### Target electronic permittivity: a search over crystals that contain tantalum

Which of 9 crystals that contain tantalum has an electronic permittivity of 4.61, within 0.09? The electronic permittivity is calculated one candidate at a time with r2SCAN+D3(BJ) in the unnamed code. The table below lists the minimum direct gap of each candidate from earlier calculations.

| candidate | structure | minimum direct gap (eV) |
|---|---|---|
| TaBO4 | I4_1/amd | 4.11 |
| TaCu3Se4 | P-43m | 2.20 |
| TaNbIn2O8 | P2 | 4.12 |
| TaAgO3 | cubic perovskite | 2.68 |
| Ba2LaTaO6 | C2/m | 4.26 |
| NaTaO2 | P6_3/mmc | 2.00 |
| RbTaO3 | cubic perovskite | 3.01 |
| LiTaO3 | cubic perovskite | 3.67 |
| LiTaO2 | P6_3/mmc | 2.14 |

Among crystals that contain tantalum, earlier results link a larger minimum direct gap to a lower electronic permittivity in most cases. We use this to choose.

1. First candidate: TaAgO3. Result: 5.77.
2. The value is above the target, so we pick a larger minimum direct gap. LiTaO3 has 3.67 eV and gives 4.67.

That is within the tolerance, so this crystal is the one sought. The search took two runs.